The task is to find, among 13 films that contain zirconium, one with an ionisation energy of 4.17 eV within 0.10 eV. Each candidate is calculated in turn with PBEsol in the unnamed plane-wave code. Given data: the band gap of every candidate, taken from earlier calculations.

| candidate | crystal structure | film | band gap (eV) |
|---|---|---|---|
| ZrO2(010) | Pca2_1 | 10.1 Å | 3.33 |
| Zr5S2O8(101) | – | 15 Å, S at the surface | 2.13 |
| ScZrTaO6(100) | P4_2nm | 4.8 Å | 3.96 |
| Li2MgZrO4(100) | I-4m2 | 8.4 Å | 3.84 |
| ZrGe2O6(10-11) | – | 12 Å, O at the surface | 3.18 |
| ZrSO(100) | P4/nmm | 10.7 Å | 1.42 |
| ZrHf3O8(100) | Cmmm | 10.3 Å | 2.55 |
| Sr2ZrTiO6(100) | I4/m | 5.6 Å | 3.63 |
| ZrSe2(100) | P2_1/c | 12.8 Å | 0.32 |
| ZrTiPb2O6(010) | Amm2 | 4.0 Å | 1.35 |
| Zr5Si5Se4O16(001) | – | 13 Å, Se at the surface | 0.42 |
| Zr2AuIrSn2(11-20) | R3m | 4.5 Å | 0.15 |
| ZrHfO4(100) | I-4m2 | 4.0 Å | 4.50 |

To choose the next candidate, use the trend seen earlier for films that contain zirconium: those with a larger band gap mostly have a higher ionisation energy.

1. The search begins with ZrGe2O6(10-11), which gives 7.12 eV.
2. That is too high, so a crystal with a smaller band gap comes next: Zr2AuIrSn2(11-20), with a band gap of 0.15 eV. It gives 4.18 eV.

The search therefore ends here, after two runs, with the crystal that reaches 4.17 eV.